Formation energy among crystals that contain molybdenum

The search looked for a formation energy of -0.70 eV/atom, within 0.03 eV/atom, among 10 crystals that contain molybdenum. Each candidate was calculated in turn in GPAW at the r2SCAN level.

Earlier calculations had given the mean nearest-neighbour distance for each candidate, listed in the table below.

<table>
<tr><th>candidate</th><th>structure</th><th>mean nearest-neighbour distance (Å)</th></tr>
<tr><td>HfVMo2N4</td><td>Pmm2</td><td>2.12</td></tr>
<tr><td>W5Mo3</td><td>P2</td><td>2.74</td></tr>
<tr><td>Al3Mo3SiGe2</td><td>C2</td><td>2.59</td></tr>
<tr><td>TiTaMoC3</td><td>P3m1</td><td>2.19</td></tr>
<tr><td>MoP</td><td>WC type</td><td>2.46</td></tr>
<tr><td>CrMoO6</td><td>P4/mmm</td><td>1.83</td></tr>
<tr><td>HfMo2N3</td><td>P-6m2</td><td>2.21</td></tr>
<tr><td>Ta2Nb2RuMoN6</td><td>P-6</td><td>2.06</td></tr>
<tr><td>Nb3Al2Mo3</td><td>Pmm2</td><td>2.59</td></tr>
<tr><td>VMo2Si5Ge</td><td>Cm</td><td>2.57</td></tr>
</table>

Earlier results for crystals that contain molybdenum showed that those with a larger mean nearest-neighbour distance mostly had a higher formation energy, and this guided the choice of candidates.

The first candidate was VMo2Si5Ge, whose formation energy came out as -0.37 eV/atom. Since the value exceeded the target, the next candidate was MoP, with a smaller mean nearest-neighbour distance of 2.46 Å. Its result was -0.71 eV/atom. As this crystal met the target of -0.70 eV/atom, it was taken as the result of the search.